The question is at which biaxial strain in the (001) plane the band gap of GeO2 (rutile) reaches 1.69 eV, within 0.02 eV. Calculations with revTPSS in VASP 6.6.1 answer it. Runs are available only at the following settings: -2, -1, 0, +1 and +2 %.

Starting at 0 % gives a value of 1.87 eV.

This is too high. One run does not show which way to go. A second run at +2 % gives 1.70 eV. This value counts as a match for the target of 1.69 eV. The search ends here.